**Which of the crystals that contain cadmium meets the shear modulus requirement**

The goal is a shear modulus of 15.60 GPa, within 0.70 GPa, and the candidates are 15 crystals that contain cadmium. Calculations with PBE in the unnamed plane-wave code are done for one candidate at a time. Previous calculations provide the volume per atom for all candidates, summarised here.

```
candidate    structure  volume per atom (Å³)
CaCdPF          P4/nmm                 18.88
In2CdSe4           I-4                 30.38
MnCdTe2         P4/mmm                 26.76
MgZnCd2S2O2       Amm2                 19.59
AlInCdO4           R3m                 12.66
CdSn3Te4         Pm-3m                 31.77
Zn2CdSb2P4       P-42m                 25.05
CdHgTeS          P-4m2                 31.24
Zn3CdSeS3         Amm2                 22.40
CdPbS2            R-3m                 23.76
ZnCd3Se4         P-43m                 28.07
Ti2CdGeO6           R3                 12.55
Be2CdHgS4         P3m1                 19.89
MgZnCd2S3O          Pm                 21.90
MgCd2O3           P3m1                 15.27
```

The selection is guided by a trend seen in earlier results for crystals that contain cadmium: a larger volume per atom mostly comes with a lower shear modulus.

The search begins with Ti2CdGeO6. Its shear modulus is 30.83 GPa. Since the value is too high, the next choice is Zn2CdSb2P4, with a larger volume per atom of 25.05 Å³. The result is 9.84 GPa. A linear estimate from the last two results places the target near a volume per atom of 21.62 Å³. The closest remaining candidate is MgZnCd2S3O (21.90 Å³), which gives 16.01 GPa. That value is close enough to 15.60 GPa, so this crystal is the one sought, found after three runs.